Calculations with PBEsol in the unnamed plane-wave code are made one candidate at a time, to find which of 9 crystals with the half-Heusler structure has a degree of spin polarisation near the Fermi level of 94.72 %, within 3.00 %. As a starting point, here is the mean nearest-neighbour distance of each candidate from earlier calculations.

| candidate | mean nearest-neighbour distance (Å) |
|---|---|
| MnPtSb | 2.6598 |
| MnPtSn | 2.6495 |
| MnPdSb | 2.6510 |
| HoNiSb | 2.7130 |
| DyPtBi | 2.8852 |
| FeNiSb | 2.4952 |
| VNiSi | 2.3471 |
| NiMoSi | 2.3989 |
| MnNiSb | 2.5189 |

Among crystals with the half-Heusler structure, a larger mean nearest-neighbour distance has mostly gone together with a higher degree of spin polarisation near the Fermi level in earlier results, and that pattern guides the search.

First up is NiMoSi, with a result of 18.69 %. To bring the value up, a crystal with a larger mean nearest-neighbour distance is chosen: HoNiSb, at 2.7130 Å. It gives 90.69 %. Below the target, then. Next in line is DyPtBi, chosen for its larger mean nearest-neighbour distance of 2.8852 Å, and it gives 93.70 %. The search stops at DyPtBi, whose value of 93.70 % meets the target.